So here's the problem: of 15 crystals of space group I4/mmm, which one has a mean nearest-neighbour distance of 2.7436 Å, to within 0.0300 Å? We'll compute the mean nearest-neighbour distance one candidate at a time, with r2SCAN in VASP. The mean atomic mass of every candidate is known in advance, so here it is.

\begin{tabular}{lr}
\hline
candidate & mean atomic mass (u) \\
\hline
Mg2ScPO2 & 26 \\
CaO2 & 24 \\
AlFe2Mo & 59 \\
Ba2NiCu2Se2O2 & 72 \\
La2Mn2Se2O3 & 66 \\
Sn4PbTe4Se & 127 \\
W2Ge3 & 117 \\
AlAu2 & 140 \\
Ag2Sb2TeSe3 & 103 \\
NbGe2 & 79 \\
Gd2TeO2 & 95 \\
Bi2SeO2 & 106 \\
Al3Mo2 & 55 \\
Ag4WO4 & 75 \\
Nb2CN & 53 \\
\hline
\end{tabular}

For crystals of space group I4/mmm, the mean atomic mass and the mean nearest-neighbour distance have mostly risen together in earlier results: a higher mean atomic mass, a larger mean nearest-neighbour distance. That tells us where to look next. First we calculate AlFe2Mo. The result is 2.5617 Å. Since that's too low, we look for a higher mean atomic mass. For NbGe2 the mean atomic mass is 79 u, and the result is 2.7683 Å. So this crystal is the match, and the search ends after two runs.